## The pressure at which InCdCuO3 (P3m1) reaches a chosen density

Problem: find the pressure for which the density of InCdCuO3 (P3m1) is 8.32 g/cm³, within 0.05 g/cm³. Method: calculations with r2SCAN, carried out in VASP 6.6.1. Calculations can only be carried out at the following settings: 0, 5, 10, 15 and 20 GPa.

We start at 5 GPa. The result is 7.88 g/cm³. It is known that pressure raises the density. Since the value so far is too low, this points the search toward 15 GPa, and that setting gives 8.35 g/cm³. This is within the tolerance of the target, so the search ends here.